For InAg (P3m1), we want a surface energy of 0.499 J/m² (within 0.006 J/m²) and ask which thickness of a film with (11-20) faces gives it. Calculations with PBE in Quantum ESPRESSO 7.5 were used to find out. The calculations could be done at 4.9, 6.5, 8.2 and 9.8 Å only.

The first run, at 6.5 Å, gives 0.416 J/m².

The value is below the target, but from a single run we do not know in which direction to move. A second run at 8.2 Å gives 0.390 J/m².

We went in the wrong direction there. Switching to the other side, at 4.9 Å, gives 0.499 J/m².

This is close enough to 0.499 J/m², and we are done after three runs.